Finding the share of Ga replaced by Al at which Ga2CdS4 (I-4) reaches a set band gap

Target for Ga2CdS4 (I-4): a band gap of 2.33 eV, within 0.02 eV. I vary the share of Ga replaced by Al and calculate each setting with PBEsol in VASP. My calculations are restricted to 0, 25, 50, 75 and 100 %, so the answer has to come from those runs.

The first setting I try is 75 %. Result: 2.59 eV. Too high, and the direction is unknown after one run. Second run at 50 %: 2.41 eV. The value moved toward the target without reaching it, so I continue to 0 % and get 2.18 eV. Drawing a straight line through the last two results, I expect the target near 33 %. I run the closest setting, 25 %, and get 2.29 eV. Between 25 % and 50 % there is no further setting to try. Their results bracket 2.33 eV, but neither falls within the tolerance. I note 25 % as the closest, with 2.29 eV, and a linear estimate of about 33 % for where 2.33 eV would be reached.